**Selecting from crystals that contain indium a crystal of given volume per atom**

The task is to find one of 11 crystals that contain indium whose volume per atom is 12.599 Å³, within 0.400 Å³. The volume per atom is obtained from calculations with PET-MAD-S 1.6 in UPET, made for a single candidate at a time. The table below lists the mean atomic mass, already known, for each of the candidates.

<table>
<tr><th>candidate</th><th>structure</th><th>mean atomic mass (u)</th></tr>
<tr><td>InCu4Ge</td><td>P-6m2</td><td>73.61</td></tr>
<tr><td>In5BN6</td><td>P31m</td><td>55.75</td></tr>
<tr><td>GaIn3Ag3Sb</td><td>Pm</td><td>107.44</td></tr>
<tr><td>AlGa2InAs4</td><td>P-42m</td><td>72.62</td></tr>
<tr><td>In8SbAs4PN2</td><td>P1</td><td>87.44</td></tr>
<tr><td>La3Ga2InPt3</td><td>Amm2</td><td>139.58</td></tr>
<tr><td>InAlN2</td><td>Cm</td><td>42.45</td></tr>
<tr><td>ScAlIn4N6</td><td>P3m1</td><td>51.27</td></tr>
<tr><td>Ga3InP4</td><td>Pm-3m</td><td>55.99</td></tr>
<tr><td>InHgO2</td><td>P6_3/mmc</td><td>86.85</td></tr>
<tr><td>ZnIn2S4</td><td>spinel</td><td>60.47</td></tr>
</table>

Earlier results for crystals that contain indium show that those with a higher mean atomic mass mostly have a larger volume per atom as well, and this guides the choice among the candidates.

1. The search starts with InHgO2, and the result is 15.740 Å³.
2. To bring the result down, a crystal with a lower mean atomic mass is chosen, namely AlGa2InAs4 at 72.62 u, and it yields 24.174 Å³.
3. The result for AlGa2InAs4 has moved away from the target, against the rule of thumb, so the mean atomic mass cannot be all that counts. The search nevertheless goes on. Since the result exceeds the target, we turn to a lower mean atomic mass and take InAlN2, with 42.45 u, which gives 12.780 Å³.

The value lies within the tolerance, so this is the crystal the search was meant to find.